### Finding the biaxial strain in the (0001) plane that gives VPt4Ge (P-6m2) a target strain normal to the plane

For VPt4Ge (P-6m2), the strain normal to the plane should come to 1.68 %, within 0.30 %. Calculations with MACE-MPA-0 in MACE determine the biaxial strain in the (0001) plane needed. Calculations are available only at the following settings: -2.4, -1.2, +1.2 and +2.4 %.

We start at +2.4 % and obtain -2.32 %.
The value so far is too low. Since a crystal that is stretched in a plane usually gets thinner across it, the next run moves to +1.2 %, which gives -1.25 %.
The linear estimate from the last two runs is about -2.1 %. We take -2.4 %, the nearest setting available, and obtain 3.31 %.
From the last two runs, a linear estimate gives about -1.1 %. The closest available setting, -1.2 %, yields 1.48 %.
The search is complete, since the result now meets the target of 1.68 % within the tolerance. It used four runs.